**Search for the thickness of a film with (11-20) faces that gives ZnCdTe2 (P3m1) the wanted minimum direct gap**

Here the question is at what thickness of a film with (11-20) faces the minimum direct gap of ZnCdTe2 (P3m1) comes to 1.48 eV within 0.03 eV, and it is answered by PBEsol calculations run in the unnamed plane-wave code. Only the settings 6.6, 8.8, 11 and 13.3 Å were accessible in the calculations.

The search begins at 11 Å, where the result is 1.62 eV. A second run at 13.3 Å is needed, since the first value lies above the target and says nothing about the direction. It returns 1.49 eV. With this value inside the tolerance, the search is complete.